The task is to find the biaxial strain in the (001) plane at which HfSi4GeN8 (I-4) has a band gap of 2.463 eV, within 0.006 eV. Each trial is a PBE calculation in VASP. Runs are available at -4.5, -3, -1.5 and 0 % only, so the answer must be sought among these settings.

At 0 % the calculation gives 2.374 eV.

With the first run made at a limit of the range and its value too low, settings on only one side are left for consideration. −3 % is selected next. The result is 2.497 eV.

A straight line through the last two runs reaches the target at about −2.2 %. The nearest available setting is −1.5 %, which gives 2.459 eV.

That result is close enough to the target of 2.463 eV, and the search ends after three runs.